For 15 crystals of space group R-3m, the Young's modulus is calculated with SevenNet-l3i5 in SevenNet, candidate by candidate, until one reaches 214.38 GPa within 10.00 GPa. For each candidate, the volume per atom is already known from earlier calculations:

| candidate | volume per atom (Å³) |
|---|---|
| Li4NbZn3O8 | 9.9 |
| Al2AsP | 17.3 |
| Zr2NO | 12.3 |
| KBiO2 | 18.0 |
| SiGe5N8 | 10.0 |
| AlCuSe2 | 22.5 |
| CsBiF4 | 20.4 |
| K2Na3F5 | 15.5 |
| Ta4VC5 | 10.8 |
| SrZnO2 | 19.5 |
| In2SbP | 25.0 |
| Zr4HfO10 | 11.3 |
| In2AuPtGe2 | 22.2 |
| CaCN2 | 14.9 |
| GeSnS2 | 22.7 |

Among crystals of space group R-3m, a larger volume per atom mostly goes with a lower Young's modulus, according to earlier results. This guides the choice of candidates.

The first candidate is Ta4VC5, with a Young's modulus of 410.41 GPa. With the value too high, SrZnO2 follows, with a larger volume per atom of 19.5 Å³. It yields 40.94 GPa. The last two results define a straight line that meets the target at a volume per atom of about 15.4 Å³. The nearest remaining candidate, K2Na3F5 at 15.5 Å³, yields 52.83 GPa. With the value too low, Zr4HfO10 follows, with a smaller volume per atom of 11.3 Å³. It yields 254.37 GPa. Linear estimate from the last two results: a volume per atom of about 12.1 Å³. Nearest candidate left: Zr2NO, with 12.3 Å³, giving 214.20 GPa. The result is close enough to the target, and the search stops at this crystal.